Given 9 crystals with the rock-salt structure, we look for one whose transverse speed of sound equals 2.091 km/s within 0.200 km/s, calculating candidates one by one with rev-vdW-DF2 in VASP.

The table lists the mean nearest-neighbour distance of every candidate, taken from earlier calculations.

```
candidate	mean nearest-neighbour distance (Å)
GeS	2.7054
HfN	2.2577
CO	1.9827
SnSe	3.0130
SnS	2.9055
ZnO	2.1536
CdSe	2.8514
ScN	2.2468
MgO	2.1109
```

Among crystals with the rock-salt structure, a larger mean nearest-neighbour distance mostly goes with a lower transverse speed of sound, according to earlier results. The search uses this rule.

A first calculation, for HfN, yields a transverse speed of sound of 3.413 km/s. The result exceeds the target. We therefore choose GeS, whose mean nearest-neighbour distance is larger (2.7054 Å), and obtain 3.390 km/s. This result is too high. A crystal with a larger mean nearest-neighbour distance is tried next. That is SnSe, with a mean nearest-neighbour distance of 3.0130 Å. It gives 2.249 km/s. Since this agrees with the target 2.091 km/s, the crystal sought has been found.